**Volume per atom of Ni4Si3Ge (R3) as a function of biaxial strain in the (0001) plane**

Which biaxial strain in the (0001) plane gives Ni4Si3Ge (R3) a volume per atom of 11.38 Å³, within 0.03 Å³? Runs with PBEsol in VASP 6.6.1 settle it. The search is limited to -3, -1.5, 0, +1.5 and +3 %, as runs at other settings are not possible.

A run at +3 % yields 11.84 Å³.

The value so far is too high. Since stretching a crystal usually gives it more volume, the next setting is +1.5 %. It gives 11.70 Å³.

By a straight line through the last two points, the target lies at about -1.9 %. -1.5 % is the nearest setting and gives 11.39 Å³.

The result lies within the tolerance, so no further run is needed.